It was to be determined which of 13 crystals of three elements has a minimum direct gap of 1.31 eV within 0.07 eV. Candidates were calculated one after the other using Quantum ESPRESSO 7.5 at the PBEsol+D3(BJ) level. The geometries used were obtained from a preceding relaxation with PBE.

Known values of the mean atomic mass for the candidates are listed as follows.

```
candidate,structure,mean atomic mass (u)
MgZnO2,Pmn2_1,30
ZnCd2S3,Imm2,64
AlGa2As3,Imm2,65
Al5AsP4,R3m,33
Cd5Pb3Te8,Cm,138
Cd2SeS,R3m,84
Al2CdS4,spinel,42
Mg2PBr,P3m1,40
Zn4SeS3,P3m1,55
SiSnC2,P3m1,43
Ga5AsP4,I-4m2,55
AlGa2Sb3,Imm2,89
Si3GeO8,Cmmm,24
```

Since, for crystals of three elements, a higher mean atomic mass has mostly been accompanied by a smaller minimum direct gap in earlier results, candidates are chosen with this in view.

The calculations began with Al5AsP4, whose minimum direct gap came out as 2.19 eV. The value exceeds the target. Accordingly, ZnCd2S3, whose mean atomic mass is higher at 64 u, was calculated next and yielded 1.07 eV. Since the last result was too low, a candidate with a lower mean atomic mass was taken. For Zn4SeS3 (55 u), 1.35 eV was obtained. This crystal meets the tolerance and is recorded as the result of the search, which required three runs.